### Finding a wanted maximum zone-centre phonon frequency without LO shift among crystals of the CsCl type

The aim is to find, among 12 crystals of the CsCl type, one with a maximum zone-centre phonon frequency without LO shift of 110 cm⁻¹ ± 8 cm⁻¹. Candidates are calculated one by one with AM05 in VASP 6.6.1. For each candidate, the volume per atom from earlier calculations is shown in the table.

```
candidate  volume per atom (Å³)
AlCo                       11.2
CuAg                       14.0
YCu                        20.2
LiAg                       15.1
CdCu                       15.5
MnNi                       11.8
BeNi                        8.6
YAu                        22.4
PtRu                       14.4
AlRu                       13.2
AlNi                       11.7
YZn                        22.0
```

The choice is guided by earlier results for crystals of the CsCl type. In these, the maximum zone-centre phonon frequency without LO shift is mostly lower where the volume per atom is larger.

CuAg is calculated first. The maximum zone-centre phonon frequency without LO shift is 201 cm⁻¹.

The value is above the target, so we pick a larger volume per atom. CdCu has 15.5 Å³ and gives 171 cm⁻¹.

A linear estimate from the last two results gives a volume per atom of about 18.6 Å³. The closest remaining candidate is YCu (20.2 Å³), which gives 147 cm⁻¹.

This is too high. A crystal with a larger volume per atom is next: YZn, with 22.0 Å³. It gives 150 cm⁻¹.

For YZn, the value moved the wrong way. The volume per atom is therefore not the only factor. The search goes on. To bring the value down, a crystal with a larger volume per atom is chosen. This is YAu (22.4 Å³), which gives 105 cm⁻¹.

This is the crystal sought. The search ends after five runs.